The band gap of crystals that contain beryllium and the search for a match

Among 8 crystals that contain beryllium, we seek one whose band gap is 1.18 eV, within 0.10 eV. Calculations with SCAN+rVV10 in VASP check the candidates one at a time. The mean atomic mass of every candidate is already known. The table lists it.

| candidate | mean atomic mass (u) |
|---|---|
| BeS (P-3m1) | 21 |
| BeSnAs2 (I-42d) | 69 |
| Be2SeS (P-4m2) | 32 |
| BeSnP2 (I-42d) | 47 |
| BeTe (P-3m1) | 68 |
| HfBe2 (P6/mmm) | 66 |
| BeSe (P-3m1) | 44 |
| Be2TeSe (I-42d) | 56 |

A rule of thumb guides the next pick. In earlier results for crystals that contain beryllium, those with a higher mean atomic mass mostly have a smaller band gap.

The search begins with BeSnAs2. The calculation gives 0.84 eV. To bring the value up, we need a lower mean atomic mass. HfBe2 has 66 u and gives 0.00 eV. This goes the wrong way. HfBe2 did not follow the trend, which shows that the mean atomic mass alone does not decide. We continue. To bring the value up, we need a lower mean atomic mass. BeSnP2 has 47 u and gives 1.12 eV. The result is within the tolerance of the target value. This crystal is the answer.